At which biaxial strain in the (100) plane does the density of HfTiPb2O6 (P4mm) reach 9.318 g/cm³, within 0.020 g/cm³? We answer this with a series of PBEsol+U calculations in the unnamed plane-wave code. Because the runs could be performed only at -1.5, -0.75, 0, +0.75 and +1.5 %, the search for the wanted value is restricted to these settings.

At 0 %, the initial run gives 9.135 g/cm³. The value so far was too low. Because stretching a crystal usually lowers its density, the next run used -0.75 %, which gave 9.226 g/cm³. The straight line through the two latest points crosses the target at about -1.51 %, and the nearest available setting, -1.5 %, yields 9.317 g/cm³. The result falls within the tolerance, which ends the search after three runs.